At what pressure does Rb2SnBr6 (Fm-3m) reach a lattice parameter a of 10.39 Å, to within 0.03 Å? Calculations with PBEsol in VASP 6.6.1 can settle this. Only the following settings are available for the runs: 0, 1, 2, 3 and 4 GPa.

The first run, at 0 GPa, gives 10.63 Å. At this point the result is too high. The physics helps here: pressure usually shortens the lattice parameters. So 2 GPa is the sensible next step, and it returns 10.26 Å. Drawing a straight line through the last two points puts the target near 1.3 GPa. The closest setting I can use is 1 GPa, and it gives 10.41 Å. That meets the target within the tolerance, and the search ends here.